# ZnO (rock salt): adjusting pressure to reach a given Grüneisen parameter

Using UPET at the PET-OMAD-S level, we searched for the pressure giving ZnO (rock salt) a Grüneisen parameter of 1.9, within 0.1. The settings open to us are limited to 0, 3, 6 and 12 GPa.

The first run, at 0 GPa, gives 2.6. Starting from an extreme setting gave a value above the target. That leaves only the settings on one side, and 3 GPa comes next, at 2.3. A straight line through the last two runs reaches the target at about 7.0 GPa. The nearest available setting is 6 GPa, which gives 1.9. That meets the tolerance, and the search finishes after three runs.